Runs with PBEsol in VASP 6.6.1 are used to find the pressure at which HfSn3O8 (I-42m) reaches an effective hole mass of 1.88 mₑ. A deviation of up to 0.02 mₑ is accepted. The runs are limited to 0, 2.5, 5, 7.5 and 10 GPa.

We start at 0 GPa. The result is 2.16 mₑ. The first run sat at the edge of the available settings. Its value came out too high. All remaining candidates lie on one side, and 2.5 GPa is next. It yields 2.00 mₑ. The last two runs, joined by a straight line, hit the target near 4.4 GPa. The closest available setting is 5 GPa, which gives 1.89 mₑ. This is within the tolerance of the target, 1.88 mₑ. The search ends here, after three runs.